The aim is the share of Al replaced by In at which Al (fcc) has a mean nearest-neighbour distance of 2.8632 Å, to within 0.0300 Å. Calculations use SevenNet-0 in SevenNet 0.13.0. The available settings are 0, 25, 75 and 100 %. No other setting can be run.

At 75 %, the first calculation gives 3.2878 Å.

That lies above the target. To find the direction, a second run is made at 25 %, and it gives 3.0183 Å.

The step helped but fell short. Further on, at 0 %, the result is 2.8552 Å.

That result is within the tolerance, and the search stops after three runs.

By interpolation between runs, the exact value 2.8632 Å corresponds to about 1.2 %.